# Tuning the density of CrW4 (R-3m) by varying the biaxial strain in the (11-20) plane

Using GPAW 26.7.0 with PBE, we search for the biaxial strain in the (11-20) plane at which the density of CrW4 (R-3m) equals 17.479 g/cm³ within 0.030 g/cm³. Calculations can only be run at the following settings: -3, -2, -1 and 0 %.

The first calculation is made at 0 % and gives 17.065 g/cm³.

Our value is too low. It is known that stretching a crystal usually lowers its density, so the search continues with −2 %. This gives 17.472 g/cm³. The target of 17.479 g/cm³ is met within the tolerance, and the search ends here.